This example asks at which pressure the lattice parameter c of SiGe7 (Cm) equals 6.78 Å, to within 0.01 Å. We answer it by calculations in GPAW with r2SCAN. Calculations are available only at the following settings: 0, 1, 2 and 4 GPa.

The search begins at 0 GPa, where the result is 6.89 Å. The value so far is too high. Since pressure usually shortens the lattice parameters, the next setting should lie on the side this indicates, so we try 1 GPa. It gives 6.86 Å.

A linear estimate from the last two runs puts the target at about 3.7 GPa. The nearest setting we can use is 4 GPa, and it gives 6.78 Å. At 4 GPa we obtain 6.78 Å, which meets the target. In total the search needed three runs.